Which of 8 crystals of space group Fm-3m that contain fluorine has a minimum direct gap of 7.424 eV, within 0.050 eV? We calculate minimum direct gap for one candidate at a time, at the r2SCAN level with VASP 6.6.1. The structures used here come from relaxations with PBE. Below, the candidates are listed with their known mean atomic mass.

| candidate | mean atomic mass (u) |
|---|---|
| MgZrF6 | 28.7 |
| Cs2RbInF6 | 58.0 |
| HfZnF6 | 44.7 |
| K2SiF6 | 24.5 |
| Cs2NaInF6 | 51.8 |
| Cs2KInF6 | 53.4 |
| Cs2LiInF6 | 50.2 |
| Tl3BiF6 | 93.6 |

The choice of candidates relies on a trend from earlier results for crystals of space group Fm-3m that contain fluorine: a higher mean atomic mass mostly goes with a smaller minimum direct gap. For Cs2RbInF6, the first candidate, the calculated minimum direct gap is 6.214 eV. Since the value is too low, Cs2LiInF6 is tried next, having a lower mean atomic mass of 50.2 u. It yields 6.118 eV. The result for Cs2LiInF6 moved away from the target, against the rule of thumb, so mean atomic mass is not the only factor. The search continues. A lower mean atomic mass is needed, and MgZrF6 (28.7 u) is calculated next, returning 7.422 eV. The result matches the target of 7.424 eV, so this crystal is the one sought.